For K2CdHgCl6 (P4/mmm), we looked for the pressure at which the mean nearest-neighbour distance was 2.73 Å, give or take 0.01 Å. We ran PBEsol in VASP at one setting after another. We restricted ourselves to 0, 1.5, 3 and 4.5 GPa, because no calculations could be carried out at any other setting.

We started at 0 GPa and got 2.79 Å. At this point the value was too high. We knew that pressure usually brings the atoms closer together, so we chose 1.5 GPa as the next setting, on the side that this pointed to. It gave 2.76 Å.

We drew a straight line through the last two results. It crossed the target at about 3.0 GPa, so we ran the nearest available setting, 3 GPa, and got 2.73 Å. This was within the tolerance, so the search stopped here.